Tuning the c-axis product of resistivity and mean free path of Y (hcp) by pressure

This study addressed the pressure required for a c-axis product of resistivity and mean free path of 5.67 ×10⁻¹⁶ Ω m² in Y (hcp), within 0.03 ×10⁻¹⁶ Ω m². The c-axis product of resistivity and mean free path was calculated with BLYP using VASP. The calculations were carried out on structures relaxed with PBEsol. Only the settings 0, 1.5, 3 and 4.5 GPa were available for the calculations.

The first run, at 0 GPa, gave 5.97 ×10⁻¹⁶ Ω m². With the first result too high at an end of the available range, all remaining candidates lay on a single side. 1.5 GPa was tried next and gave 5.66 ×10⁻¹⁶ Ω m². The target of 5.67 ×10⁻¹⁶ Ω m² was thus met within the tolerance, and no further runs were made. Interpolating between the runs gave about 1.45 GPa as the setting for exactly 5.67 ×10⁻¹⁶ Ω m².